The mean nearest-neighbour distance of AlInO3 (R3c) as a function of biaxial strain in the (11-20) plane

We want to find the biaxial strain in the (11-20) plane at which the mean nearest-neighbour distance of AlInO3 (R3c) comes to 1.944 Å, to within 0.001 Å, and use PBEsol calculations in VASP for this purpose. We cannot choose the setting freely, because runs are possible only at 0, +1.5, +3 and +4.5 %.

A first calculation at 0 % yields 1.935 Å. Our current result is too low. We know from physics that stretching a crystal usually moves its atoms apart. This points to +1.5 % as the next setting, and the calculation gives 1.940 Å. The linear estimate from the last two runs is about +2.7 %. The nearest available setting is +3 %, and there the value is 1.944 Å. This agrees with the target within the tolerance, which concludes the search.